# Finding the right maximum zone-centre phonon frequency without LO shift among crystals of three elements

The goal was to find, among 11 crystals of three elements, a crystal with a maximum zone-centre phonon frequency without LO shift of 592.95 cm⁻¹, give or take 20.00 cm⁻¹. Candidates were calculated one by one with r2SCAN in the unnamed code. For each candidate, the volume per atom was known from previous calculations. These values are collected in the following table.

<table>
<tr><th>candidate</th><th>volume per atom (Å³)</th></tr>
<tr><td>Na3Ag2Cl5 (Immm)</td><td>21.70</td></tr>
<tr><td>Cs2GeF6 (Fm-3m)</td><td>20.14</td></tr>
<tr><td>ZnCdO2 (P4/mmm)</td><td>11.57</td></tr>
<tr><td>Li2HCl (R-3m)</td><td>13.15</td></tr>
<tr><td>YGa4N5 (C2/m)</td><td>10.56</td></tr>
<tr><td>Ti3Ta3Al2 (R32)</td><td>16.94</td></tr>
<tr><td>AlIn3As4 (P-43m)</td><td>26.93</td></tr>
<tr><td>MnPdO2 (R-3m)</td><td>11.54</td></tr>
<tr><td>Ga2SbAs (P-4m2)</td><td>25.72</td></tr>
<tr><td>BaAlGa (P-6m2)</td><td>30.00</td></tr>
<tr><td>Al4Sb3As (P-43m)</td><td>27.71</td></tr>
</table>

Among crystals of three elements, a larger volume per atom had mostly gone together with a lower maximum zone-centre phonon frequency without LO shift in earlier results. The search made use of this.

The calculation for BaAlGa, the first candidate, gave 259.54 cm⁻¹. Too low, and the search moved to a smaller volume per atom, choosing Ti3Ta3Al2 (16.94 Å³), which gave 307.56 cm⁻¹. That was too low, so the next candidate had a smaller volume per atom: YGa4N5, with 10.56 Å³. It gave 683.39 cm⁻¹. According to a linear estimate, the target corresponded to a volume per atom of about 12.10 Å³. The best match left was ZnCdO2, at 11.57 Å³, giving 491.42 cm⁻¹. Since the value was below the target, MnPdO2 was tried next, with a smaller volume per atom of 11.54 Å³. The result was 580.76 cm⁻¹. This crystal met the target, and the search ended there.